Identifying a crystal of specified transverse speed of sound among crystals that contain zirconium

This search examines 11 crystals that contain zirconium for a transverse speed of sound of 2.4 km/s, with a tolerance of 0.1 km/s. Each candidate is calculated individually with PET-MAD-S 1.6, using UPET 0.3.1.

The candidates and their volume per atom, as known from earlier calculations, are given in the table below.

```
candidate          volume per atom (Å³)
ZrHfTiRuN4 (P2/m)                 10.68
ZrHf2NbN4 (Cmmm)                  11.56
ZrHfTi2N4 (R-3m)                  10.73
ZrHfC2 (P4/mmm)                   12.83
Zr3C2 (P-3m1)                     16.00
Zr3HfCN3 (R3m)                    12.29
Zr2Hf2SeS7 (Cm)                   23.87
Zr2MoN3 (P-3m1)                   11.45
ZrTaCN (P4/mmm)                   11.68
Zr2HfMoF12 (R-3m)                 17.96
ZrHf3SiCN2 (P1)                   14.14
```

The choice of candidates is guided by earlier results for crystals that contain zirconium, in which a larger volume per atom mostly accompanies a lower transverse speed of sound.

The first calculation, for ZrHf2NbN4, gives 3.2 km/s.

The value is above the target. A larger volume per atom is therefore sought, and Zr2HfMoF12 (17.96 Å³) is calculated next, giving 2.8 km/s.

As the result exceeds the target, the next candidate should have a larger volume per atom. Zr2Hf2SeS7, at 23.87 Å³, is chosen and yields 2.4 km/s.

This crystal therefore meets the target of 2.4 km/s, and the search concludes after three runs.